We ask at which biaxial strain in the (11-20) plane the product of resistivity and mean free path of NbN (WC type) reaches 62.6 ×10⁻¹⁶ Ω m², within 1.0 ×10⁻¹⁶ Ω m², and answer this with PBEsol calculations in the unnamed code. It should be kept in mind that the calculations were restricted to -2, -1, 0, +1 and +2 %.

We begin at -2 %, where the calculation yields 46.0 ×10⁻¹⁶ Ω m². With the extreme setting already giving too low a value, the search can only proceed in one direction. The next run therefore uses 0 %, and the value it gives is 57.1 ×10⁻¹⁶ Ω m². The last two runs, joined by a straight line, point to roughly +1.0 %. At +1 %, the closest setting available, the value is 62.2 ×10⁻¹⁶ Ω m². That result is close enough to the target, so no further runs are needed. In total the search took three runs.

The runs discussed so far are gathered below, arranged in the sequence in which they were performed.

```
strain (%)  resistivity × mean free path (×10⁻¹⁶ Ω m²)
-2                                                46.0
0                                                 57.1
1                                                 62.2
```